### Setting the volume per atom of TiTa4NbC6 (P3m1) through the strain along [0001] under uniaxial stress

At what strain along [0001] under uniaxial stress does the volume per atom of TiTa4NbC6 (P3m1) come to 11.22 Å³, within 0.01 Å³? The runs below, done with PET-OMat-S in UPET, answer this. Keep in mind that we can run it at 0, +0.8, +1.6 and +2.4 %, and at no other setting.

I started at 0 %, which gave 11.10 Å³.

Up to now the value is too low. It is known that stretching a crystal usually gives it more volume. Following that, the search moves on to +1.6 %, where the result is 11.18 Å³.

The linear estimate from the two latest runs is about +2.40 %. At +2.4 %, the nearest setting available, the result was 11.22 Å³.

This result is close enough to 11.22 Å³, so no further runs are needed. The search took three runs in total.

For reference, this is the full list of runs, in the same order as they were carried out.

```
strain (%)  volume per atom (Å³)
0                          11.10
1.6                        11.18
2.4                        11.22
```